This section searches for the biaxial strain in the (110) plane that gives InAlSb2 (P-4m2) a mean nearest-neighbour distance of 2.753 Å, with a tolerance of 0.001 Å. All runs use MACE-MPA-0, as implemented in MACE 0.3.16. Calculations are available only at -1, 0, +1 and +2 %.

We start at 0 %, which gives 2.739 Å. So far the value is too low. The next setting, +2 %, is chosen on the side indicated by the fact that stretching a crystal usually moves its atoms apart, and it gives 2.754 Å. The target value 2.753 Å is reached within the tolerance, which ends the search.